We seek the biaxial strain in the (0001) plane at which Na3P (P6_3/mmc) has a band gap of 0.54 eV, to within 0.01 eV. The band gap is calculated with PBEsol using SIESTA 5.4.2. Consider only -2, -1, 0, +1 and +2 %, since runs at any other setting are not possible here.

A first calculation at 0 % gives 0.48 eV.

The result falls short of the target. With only one run the direction is unknown, so we calculate at +2 % as well and obtain 0.41 eV.

A straight line through the last two runs reaches the target at about -1.7 %. The nearest available setting is -2 %, which gives 0.54 eV.

Since this agrees with the target 0.54 eV within the tolerance, the search stops here.